This search looks for the pressure that brings the Drude plasma energy of YB2 (P6/mmm) to 5.36 eV within 0.01 eV. All runs use PBEsol in the unnamed plane-wave code. For now, the runs are limited to the settings 0, 3, 6 and 12 GPa.

Starting at 0 GPa, the calculation gives 5.27 eV. Too low at the extreme setting means the remaining settings are all on one side. The next run uses 3 GPa and returns 5.32 eV. Next, 6 GPa is chosen as the setting nearest to 5.4 GPa, where a straight line through the last two runs meets the target. It gives 5.36 eV. Being within the tolerance, this result concludes the search.